For AlIn5N6 (P31m), the goal is an effective electron mass of 0.124 mₑ within 0.004 mₑ, and the share of In replaced by Ga that gives it is sought through PBE calculations in CP2K 2026.2. Runs are possible at 40, 60, 80 and 100 % only, so the answer has to be one of these settings.

With the setting at 100 %, the first result is 0.186 mₑ. A value above the target came from the very first run, which used an extreme setting. Only the settings on the opposite side are left, and 60 % is tried next, giving 0.123 mₑ. This is within the tolerance, and the search ends after two runs.